### Screening of crystals of three elements by entropy at 298 K

Which of 11 crystals of three elements has an entropy at 298 K of 15 J/(K·mol of atoms), within 1 J/(K·mol of atoms)? The entropy at 298 K is calculated with PBEsol in VASP, one candidate at a time. The mean nearest-neighbour distance of each candidate, known from earlier calculations, is listed below.

```
candidate         structure  mean nearest-neighbour distance (Å)
Sc2SbP               P4/mmm                               2.7769
TiNbN2                P-6m2                               2.1443
TiAlRu2              P4/mmm                               2.6045
LiAlAg2             Heusler                               2.7010
Mo3P2C                  R32                               2.3343
Zn4Te3Se              P-4m2                               2.5676
AlCuPt2              P4/mmm                               2.6367
GaAlP2                I-42d                               2.3605
NaLi3S2               Pn-3m                               2.5723
CsCdF3     cubic perovskite                               2.4207
InAlSb2                P3m1                               2.7209
```

Earlier results for crystals of three elements show that those with a larger mean nearest-neighbour distance mostly have a higher entropy at 298 K. This trend guides the choice of candidates.

The search begins with Zn4Te3Se. Its entropy at 298 K is 40 J/(K·mol of atoms). Being above the target, this calls for a smaller mean nearest-neighbour distance. TiNbN2, at 2.1443 Å, gives 15 J/(K·mol of atoms). With a result inside the tolerance, this is the crystal sought, found after two runs.